## Screening crystals that contain hafnium for a target mean nearest-neighbour distance

The search covers 9 crystals that contain hafnium and looks for a mean nearest-neighbour distance of 2.5577 Å within 0.0300 Å. Each candidate is calculated in turn with SevenNet-l3i5+D3(BJ) in SevenNet 0.13.0. The mean atomic mass is available for all candidates beforehand:

```
candidate   structure  mean atomic mass (u)
HfSnS4           P2/m                  70.9
Li2HfF6         P-31m                  34.0
HfSiO4          P-4m2                  45.1
Hf2SiSnO8       I-4m2                  52.6
HfTiSe4            Pc                  90.4
HfSnO4           P2/c                  60.2
Zr3HfO8          Immm                  48.3
Hf3PtS8          P2/m                  82.3
RbHf2AlSO5       Pmmm                  58.1
```

In earlier results on crystals that contain hafnium, mean atomic masses and mean nearest-neighbour distances mostly rise together, a higher mean atomic mass going with a larger mean nearest-neighbour distance. The search relies on this.

Run 1: Hf3PtS8, giving 2.4861 Å. Since the value is too low, the next candidate is HfTiSe4, whose mean atomic mass is higher (90.4 u). Result: 2.5681 Å. This is the crystal being looked for. The search ends after two runs.